Search over biaxial strain in the (0001) plane for a target strain normal to the plane of Pt2Si (P-62m)

The aim was to find the biaxial strain in the (0001) plane at which the strain normal to the plane of Pt2Si (P-62m) reached -3.741 %, within 0.400 %. This was determined by calculations with PBEsol in VASP. No settings other than -2.4, -1.2, +1.2 and +2.4 % could be used for the runs.

A first calculation was carried out at +1.2 % and gave -1.911 %.

The current value was too high, and because a crystal that is stretched in a plane usually gets thinner across it, the search turned to the side this implied. At +2.4 % the result was -3.721 %. This value satisfied the tolerance set for the target, and the search finished after two runs in total.